## Matching a required Young's modulus within a set of crystals that contain zirconium

Here the search runs over 12 crystals that contain zirconium. The aim is a Young's modulus of 207.8 GPa, within 10.0 GPa, and each candidate is calculated separately with MACE-MPA-0 in MACE 0.3.16.

We begin from the volume per atom of the candidates, available from earlier calculations and listed below.

```
candidate	volume per atom (Å³)
Zr2V2SeS7 (Cm)	21.26
ZrNb2Re (P2/m)	18.09
ZrGeO4 (Pmmm)	11.66
SrZrNi2Sb2 (R3m)	22.86
Mg2ZrO4 (Imma)	12.22
ZrTaC2 (P4/mmm)	12.05
ZrRu (CsCl type)	17.60
Zr2Ti2SeS7 (Cm)	22.46
ZrTaNb2N4 (Cm)	11.31
ZrTaSi (Pnma)	17.86
ZrTa2CN2 (Pm)	12.27
ZrNbNi4Si4 (Cmmm)	13.28
```

For crystals that contain zirconium, previous results indicate that the volume per atom and the Young's modulus tend to move in opposite directions, those with a larger volume per atom mostly having a lower Young's modulus. We use this to pick candidates.

Starting with ZrRu, we find a Young's modulus of 195.9 GPa. The result lies below the target. We therefore turn to a crystal with a smaller volume per atom, namely ZrNbNi4Si4 (13.28 Å³), and obtain 213.6 GPa. This crystal is therefore the one we were looking for.